We look for the pressure at which Sn2Se3S (P-3m1) has a volume per atom of 23.86 Å³. A result within 0.07 Å³ of this counts as a match. All runs use MACE-MPA-0+D3(BJ) in MACE. Only the following settings are open to us for calculations: 0, 0.5, 1 and 1.5 GPa. Any answer must come from one of these.

The search starts at 0 GPa, where the result is 24.89 Å³. The value so far is too high. We know that pressure lowers the volume per atom, so the next setting should lie on the side this points to. We try 1 GPa, which gives 23.89 Å³. This is close enough to the target of 23.86 Å³, so the search ends after two runs.